Question: for which strain along [010] under uniaxial stress is the density of IrMo (Pmma) equal to 16.27 g/cm³, within 0.02 g/cm³? I settle it with calculations at the r2SCAN level in VASP. I can only carry out calculations at -2, -1, 0, +1 and +2 % and at no other setting.

A first run at 0 % yields 16.18 g/cm³.

So far the value is too low. From physics, stretching a crystal usually lowers its density. I therefore continue with −1 %, and the result is 16.27 g/cm³. This satisfies the tolerance, so no further run is needed.